## Finding the strain along [001] under uniaxial stress that gives AlP (zinc blende) a chosen volume per atom

At what strain along [001] under uniaxial stress does the volume per atom of AlP (zinc blende) come to 21.08 Å³, give or take 0.02 Å³? This search answers the question with PBE calculations run in VASP 6.6.1. Runs are available at -1.5, 0, +1.5 and +3 % and at no other settings.

The search opens with a run at 0 %, which gives 20.86 Å³.

The value obtained so far is too low. Since stretching a crystal usually gives it more volume, the next run uses +3 %, which gives 21.08 Å³.

This is within the tolerance, so the search is complete.